Our goal is a crystal with a band gap of 3.21 eV, within 0.10 eV, among 8 crystals of space group P6_3/mmc. With RPBE in GPAW, we calculate one candidate at a time until we find one. Before these calculations, all structures were relaxed with a different method, r2SCAN.

We can use the mean atomic mass, which is already known for all candidates, and which the table below lists.

\begin{tabular}{lr}
\hline
candidate & mean atomic mass (u) \\
\hline
PbSbS2 & 98.3 \\
LuYO3 & 62.4 \\
LuGaO3 & 58.5 \\
CsCdBr3 & 97.0 \\
CsCaBr3 & 82.5 \\
TaPbS2 & 113.1 \\
LuAlO3 & 50.0 \\
Ba3SrNb2O9 & 55.3 \\
\hline
\end{tabular}

The choice of candidates is guided by earlier results for crystals of space group P6_3/mmc, in which a higher mean atomic mass mostly comes with a smaller band gap. We start with CsCaBr3, whose band gap comes out as 4.42 eV. Because the value is above the target, we look for a higher mean atomic mass and take PbSbS2 (98.3 u). Its result is 0.00 eV. Since we are below the target, the next candidate should have a lower mean atomic mass. We choose CsCdBr3, whose mean atomic mass is 97.0 u, and get 3.13 eV. This matches the target of 3.21 eV, so the search stops after three runs.